This workflow searches 10 crystals that contain iron for a density of states near the Fermi level of 1.1 states/eV per atom, accepting results within 0.1 states/eV per atom. Each candidate is calculated in turn with PBEsol in GPAW.

Values of mean nearest-neighbour distance from earlier calculations are available for all candidates:

```
candidate	structure	mean nearest-neighbour distance (Å)
Sr2FeNiO6	P4/mmm	2.0355
FeCu2GeS4	I-42m	2.2649
MnFe	CsCl type	2.4106
Mn2FeO3	P-3m1	2.1491
FeMoB	P-62m	2.2209
FeCoPd2	Heusler	2.5803
BiFeO3	R3m	1.9939
ZnFe	CsCl type	2.4929
Fe2CoPt	Cmcm	2.4458
Mn2FePd4Pt	Pmm2	2.6586
```

The search draws on a trend seen in earlier results for crystals that contain iron, where a larger mean nearest-neighbour distance mostly comes with a higher density of states near the Fermi level.

The first candidate is Sr2FeNiO6, with a calculated density of states near the Fermi level of 0.6 states/eV per atom. Since the value is too low, MnFe is tried next because of its larger mean nearest-neighbour distance of 2.4106 Å. Its result is 1.1 states/eV per atom. As this falls within the tolerance, the search ends with this crystal after two runs.